### Finding the share of Cd replaced by Hg that gives CdCN2 (R-3m) a target mean nearest-neighbour distance

The question here is at which share of Cd replaced by Hg the mean nearest-neighbour distance of CdCN2 (R-3m) reaches 1.5191 Å, within 0.0009 Å, and we answer it with PBEsol calculations in GPAW. The settings open to us are 0, 33.3, 66.7 and 100 %, and no runs are possible in between.

The first run, at 100 %, gives 1.5306 Å. Since the extreme setting we began with gave a value that was too high, the search could only proceed in one direction. Running 66.7 % next gave 1.5246 Å. A straight line through the last two runs reaches the target at about 36 %. The nearest available setting is 33.3 %, and it gives 1.5188 Å. This meets the tolerance, and the search is finished.